Minimum direct gap of BaTiO3 (R3m) as a function of biaxial strain in the (0001) plane

Which biaxial strain in the (0001) plane gives BaTiO3 (R3m) a minimum direct gap of 2.51 eV, within 0.02 eV? Runs with PBEsol in Quantum ESPRESSO settle it. Runs are possible only at the following settings: -1, 0, +1 and +2 %.

At 0 % the result is 2.67 eV. Too high. One point gives no direction, so the next run is at +2 %, with 2.89 eV. A straight line through the last two runs reaches the target at about −1.5 %. The nearest available setting is −1 %, which gives 2.50 eV. That result is close enough to 2.51 eV. The search stops after three runs.